### Search over pressure for a target lattice parameter b of TaCr2WP4 (Amm2)

The aim was to find the pressure at which the lattice parameter b of TaCr2WP4 (Amm2) reached 6.236 Å, within 0.002 Å. Each run was an r2SCAN calculation in GPAW. Runs were possible only at 0, 3, 6 and 9 GPa.

A first run was made at 0 GPa, giving 6.264 Å. At this point the result was too high. It is known that pressure usually shortens the lattice parameters, so the search moved to 3 GPa. This gave 6.249 Å. The straight line through the two latest points met the target at about 5.6 GPa. At 6 GPa, the nearest available setting, the result was 6.235 Å. The result matched the target of 6.236 Å within the tolerance, and no further runs were made.

The table below lists all runs described above, in the order in which they were made.

```
pressure (GPa)  b (Å)
0               6.264
3               6.249
6               6.235
```